### Locating a target lattice parameter b among crystals of space group Cmm2

The aim was to find which of 10 crystals of space group Cmm2 has a lattice parameter b of 7.920 Å to within 0.080 Å. Candidates were calculated one after another with SIESTA at the LDA level.

The table below summarizes the mean atomic mass of the candidates, which was known prior to the search.

\begin{tabular}{lr}
\hline
candidate & mean atomic mass (u) \\
\hline
Ta2NbMoC4 & 74.8 \\
Hf2WMoSi8 & 71.8 \\
Zn2Cd3Hg3Se8 & 106.3 \\
Mg3Zn2Hg3Se8 & 89.8 \\
ZrSiGe2O8 & 32.7 \\
Hf2NbVO8 & 52.4 \\
ZnCd3Te2S2 & 90.2 \\
HfSiGe2O8 & 40.0 \\
Hf2TiNbO8 & 52.1 \\
TiIr2WO8 & 62.0 \\
\hline
\end{tabular}

Candidates were selected with the help of earlier results for crystals of space group Cmm2, which show that a higher mean atomic mass mostly coincides with a larger lattice parameter b.

A value of 6.375 Å was obtained for the first candidate, ZrSiGe2O8.

As the value was too low, Hf2WMoSi8 was taken next because of its higher mean atomic mass of 71.8 u. A value of 8.118 Å was obtained.

According to a linear estimate, the target corresponded to a mean atomic mass of about 67.4 u. The next candidate was TiIr2WO8 (62.0 u), which gave 6.652 Å.

The search did not yield the wanted crystal. According to the rule followed and the results collected, its mean atomic mass should lie between 62.0 u and 71.8 u. No candidate that remains untried has a mean atomic mass in this interval. The closest result was obtained for Hf2WMoSi8, for which 8.118 Å was computed.